The question for CaS (rock salt) is at which pressure its Debye temperature reaches 475.06 K, within 1.00 K. We are answering it with PET-OMAD-S calculations in UPET. Only 0, 1, 2, 3 and 4 GPa are open to us as settings for the runs.

Starting from 4 GPa, we get 482.53 K. A value that is too high from the very end of the range narrows things down to one side. Our next run therefore used 2 GPa, and it returned 463.33 K. A linear estimate from the last two runs points to about 3.2 GPa. The nearest available setting is 3 GPa, and it gives 474.72 K. This is close enough to the target of 475.06 K, and we stop after three runs.